The mean nearest-neighbour distance of CdSnSb2 (P3m1) depends on the strain along [0001] under uniaxial stress. Target: 2.832 Å, tolerance 0.001 Å. Each run is a PBE+rVV10L calculation in VASP. Results can be obtained only for 0, +1, +2 and +3 %.

Run 1 at 0 % gives 2.820 Å. It is known that stretching a crystal usually moves its atoms apart. The value is too low, so +2 % is the next setting. It gives 2.828 Å. A linear estimate puts the target near +3.0 %. The run at +3 %, the nearest available, gives 2.831 Å. The run at +3 % gives 2.831 Å. This is within tolerance. Done in three runs.